## Search over pressure for the mean nearest-neighbour distance of SrCaHf2O6 (P4/mmm)

At which pressure does the mean nearest-neighbour distance of SrCaHf2O6 (P4/mmm) reach 2.183 Å, within 0.001 Å? Calculations with LDA in VASP answer this. The available settings are limited to 0, 2, 4, 6 and 8 GPa.

At 0 GPa, the first result is 2.191 Å. It is known that pressure usually brings the atoms closer together. The value so far being too high, 2 GPa was chosen next and gave 2.183 Å. The target of 2.183 Å is met within the tolerance, and the search is complete.